### Tuning the volume per atom of CuScO2 (R-3m) by pressure

It is to be determined at which pressure the volume per atom of CuScO2 (R-3m) reaches 12.468 Å³, within 0.020 Å³. This is answered by calculations with PBEsol in VASP. No setting other than 0, 1.5, 3, 4.5 and 6 GPa can be used in a run.

Starting at 0 GPa, the first result is 12.607 Å³. So far the result is too high. It is known that pressure lowers the volume per atom. The search is therefore moved to 1.5 GPa, and 12.476 Å³ is obtained. The target is met at 1.5 GPa, where the value is 12.476 Å³. The search required two runs.